**Searching crystals with the half-Heusler structure for a target minimum optical phonon frequency**

The task is to find, among 14 crystals with the half-Heusler structure, one with a minimum optical phonon frequency of 148.31 cm⁻¹, to within 4.00 cm⁻¹. Each candidate is calculated separately with LDA in Quantum ESPRESSO.

Previous calculations provide the volume per atom of each candidate. They are listed in the table below.

```
candidate  volume per atom (Å³)
TiPdGe                    16.53
BaMgGe                    30.53
HfPtGe                    18.62
TiPtGe                    16.86
HfPdSn                    20.23
MgHF                       9.21
ZrPtGe                    18.81
NbRuSb                    18.80
ScCuSn                    18.63
HfPtSn                    20.53
TiNiGe                    14.16
SrHF                      15.24
CoPtSi                    13.15
ScNiAs                    15.45
```

Earlier data on crystals with the half-Heusler structure show a tendency that helps here. Those with a larger volume per atom mostly have a lower minimum optical phonon frequency, and the next candidate is chosen accordingly.

The first candidate is ScNiAs, with a minimum optical phonon frequency of 224.45 cm⁻¹. Since the result lies above the target, we turn to a crystal with a larger volume per atom. This is HfPdSn, at 20.23 Å³, and it gives 157.42 cm⁻¹. A linear estimate through the last two results gives a volume per atom of about 20.88 Å³. Next is HfPtSn, with 20.53 Å³, the closest among the remaining candidates. The result is 157.93 cm⁻¹. Contrary to the rule of thumb, HfPtSn takes the value further from the target. Clearly the volume per atom is not the only factor, and we go on. Since the result lies above the target, we turn to a crystal with a larger volume per atom. This is BaMgGe, at 30.53 Å³, and it gives 151.11 cm⁻¹. With this result the search is complete, and this is the crystal that was looked for.